### Finding the strain along [001] under uniaxial stress that gives VCu3S4 (P-43m) the wanted density

This part looks for the strain along [001] under uniaxial stress that gives VCu3S4 (P-43m) a density of 4.044 g/cm³, within 0.005 g/cm³. All runs use PBEsol in VASP. We can only run the calculation at 0, +1.2, +2.4 and +3.6 %.

The first run, at 0 %, gives 4.078 g/cm³. So far the result is too high. We know that stretching a crystal usually lowers its density, and that points the search toward +1.2 %. The run with +1.2 % gave 4.044 g/cm³. This is close enough to the target of 4.044 g/cm³, and the search ends after two runs.